The question was which of 16 crystals of four elements had a minimum direct gap of 1.7 eV, within 0.1 eV. The minimum direct gap was calculated for one candidate at a time with PBE+D3 in GPAW. The calculations used structures previously relaxed with PBE+D3(BJ).

The mean atomic mass was already known for each candidate and is listed below.

```
candidate    structure  mean atomic mass (u)
Ga4Te2SeS         P3m1                  80.6
Ga2In2TeSe3       P3m1                  91.7
GaInSeS            R3m                  73.9
Al4Te2SeS         P3m1                  59.3
SiGeN2F2          Cmmm                  27.8
MgZnH4O4          P2/m                  15.8
Ga4TeSe2S         P3m1                  74.6
LuTlPI             R3m                 134.3
HgPbTeSe        P6_3mc                 153.6
In2BrClO2         Pmm2                  62.8
Zn3CdSn2O6        Pmm2                  53.5
BiSbTe2Se           Cm                 133.0
Ga4In4Se5S3       P3m1                  76.8
BiSbTeSe2         C2/m                 123.3
Ca2CdSnF8         P4mm                  38.6
Al2GaInSe6          Cm                  71.2
```

For crystals of four elements, earlier results indicated that the minimum direct gap was mostly smaller where the mean atomic mass was higher. This rule guided the search.

First, Zn3CdSn2O6 was taken, giving a minimum direct gap of 0.4 eV. To raise the value, SiGeN2F2 was calculated next, its mean atomic mass being 27.8 u and thus lower. The result was 1.7 eV. This was the crystal sought, and the search ended after two runs.